## Effect of strain along [1-100] under uniaxial stress on the transverse strain of PtSn (NiAs type), with a target value in view

Question: what strain along [1-100] under uniaxial stress gives PtSn (NiAs type) a transverse strain of 0.390 %, within 0.080 %? The runs below use MACE-MPA-0 as implemented in MACE. I can run calculations only at the following settings: -2, -1, +1 and +2 %.

Run one, at +2 %: -0.766 %. So far the result is too low. Because a crystal that is stretched in one direction usually shrinks across it, the next run used +1 %. It gives -0.381 %. A linear estimate from the two latest runs gives about -1.0 %. The closest setting I can use is -1 %. It gives 0.376 %. This meets the target within the tolerance, which ends the search after three runs.